Search for the share of Sn replaced by Si that brings the density of Li2SnF6 (P321) to 3.55 g/cm³, within 0.05 g/cm³, using HSE06 calculations in the unnamed plane-wave code. We are restricted to 0, 33.3, 66.7 and 100 %. Any other setting cannot be run.

At 0 % the result is 3.89 g/cm³. An end setting was used first and its value is too high. Only one side is left to search, and 66.7 % comes next, with 3.25 g/cm³. A straight line through the last two runs reaches the target at about 35 %. Nearest available setting is 33.3 %, which gives 3.58 g/cm³. That meets the target of 3.55 g/cm³ within tolerance. No further runs needed.

Summary of the runs above, earliest first.

| share replaced (%) | density (g/cm³) |
|---|---|
| 0 | 3.89 |
| 66.7 | 3.25 |
| 33.3 | 3.58 |